Using PET-OMat-S+D3(BJ) in UPET, we calculate the maximum zone-centre phonon frequency without LO shift of 11 crystals that contain scandium one after the other until one reaches 263.10 cm⁻¹ within 10.00 cm⁻¹.

For every candidate the mean atomic mass is already known. The table gives it.

```
candidate,mean atomic mass (u)
Sc3In2N5 (I4/mmm),43
YScN2 (R3m),40
ScSbSe3 (Pnma),81
ScAlInN3 (C2/m),38
Sc2GaIn2N5 (Cm),46
ScAuBr4 (C2/m),94
ScAlCl6 (R3),36
YScN2 (I4_1/amd),40
ScAlInN3 (Imm2),38
ScSb3Te2Se4 (Cm),98
ScTaCl8 (P2),51
```

The choice of the next candidate follows a trend seen in earlier results for crystals that contain scandium: a higher mean atomic mass mostly comes with a lower maximum zone-centre phonon frequency without LO shift.

The search starts with ScSb3Te2Se4. Its maximum zone-centre phonon frequency without LO shift is 229.05 cm⁻¹.

Since the result falls short of the target, the next candidate has a lower mean atomic mass. We take ScAuBr4 (94 u) and find 263.39 cm⁻¹.

Here the result agrees with the target of 263.10 cm⁻¹, which identifies this crystal as the one sought.